**Finding the share of Se replaced by S at which Sc2Ge2Se5 (P-3m1) has a desired lattice parameter c**

Calculations with rVV10 in the unnamed code were used to locate the share of Se replaced by S at which the lattice parameter c of Sc2Ge2Se5 (P-3m1) came to 15.92 Å, within 0.05 Å. Only the settings 0, 40, 60, 80 and 100 % were available for the calculations.

We started at 0 % and obtained 16.07 Å. An extreme setting was used first, and its result was too high. This left settings on one side only. Of these, 40 % was calculated next, with a result of 15.80 Å. Although the target of 15.92 Å lay between the results for the neighbouring settings 0 % and 40 %, neither was within the tolerance, and the search therefore found no suitable setting. The best result was 15.80 Å, for 40 %. Interpolating linearly between the two gave an estimate of about 22 %.